Here is how I searched the 9 crystals that contain gallium for one with a Young's modulus of 232 GPa, to within 1 GPa. Each Young's modulus was calculated separately with PET-OMAD-S in UPET. From earlier calculations, the mean nearest-neighbour distance of each candidate is already known, as the table below shows.

```
candidate	mean nearest-neighbour distance (Å)
Al2GaAs2N (P3m1)	2.174
Al2GaInN4 (Pm)	1.924
AlGaIn6P8 (Pm)	2.474
Ga3Sb2P5 (R3m)	2.419
Al2Ga2InAs5 (Cm)	2.471
AlGaInP3 (Imm2)	2.398
Ga3AlAs4 (P-43m)	2.455
Ga3In3Sb4As2 (Cm)	2.601
Al4Ga3InAs2P6 (Cm)	2.383
```

In earlier results for crystals that contain gallium, the ones with a larger mean nearest-neighbour distance mostly have a lower Young's modulus, so I picked candidates with that in mind.

1. To begin with I took Al2GaAs2N, which gave 88 GPa.
2. This was too low, which called for a smaller mean nearest-neighbour distance. I chose Al2GaInN4 at 1.924 Å, and the result was 232 GPa.

This time the result was 232 GPa for Al2GaInN4, close enough to 232 GPa, and two runs had been enough.